We look for a formation energy of -1.42 eV/atom, within 0.04 eV/atom, among 15 crystals that contain titanium. The formation energy is calculated with r2SCAN+D3(BJ) in VASP, one candidate at a time. For each candidate we already know the mean atomic mass. The table lists it.

| candidate | structure | mean atomic mass (u) |
|---|---|---|
| TiSn2Se2S4 | C2/m | 63.50 |
| Ti4Te5S3 | Cm | 77.14 |
| TiSn2SeS5 | P3m1 | 58.28 |
| TiTe2 | P6_3/mmc | 101.02 |
| Hf4TiSnS12 | P-1 | 70.29 |
| MgTiO3 | P4mm | 24.03 |
| Ti4SeS7 | P3m1 | 41.24 |
| HfTiS4 | P3m1 | 59.10 |
| Ti2Te5Se | Pm | 101.59 |
| TiPt3Se8 | C2/m | 105.41 |
| TiPt2Se4S2 | Cm | 90.89 |
| HfTiSe4 | C2/m | 90.37 |
| HfTiTe2Se2 | P3m1 | 106.58 |
| Hf4TiSe10 | C2/m | 103.44 |
| ZrHfTi2Se8 | P2/m | 83.10 |

We can lean on earlier results for crystals that contain titanium. In those, crystals with a higher mean atomic mass mostly had a higher formation energy. The choice follows this trend.

Our first calculation is for MgTiO3. It gives -3.04 eV/atom. Too low. The next candidate should have a higher mean atomic mass. We choose HfTiSe4, whose mean atomic mass is 90.37 u, and get -1.42 eV/atom. So the search ends here, after two runs. This is the crystal we wanted.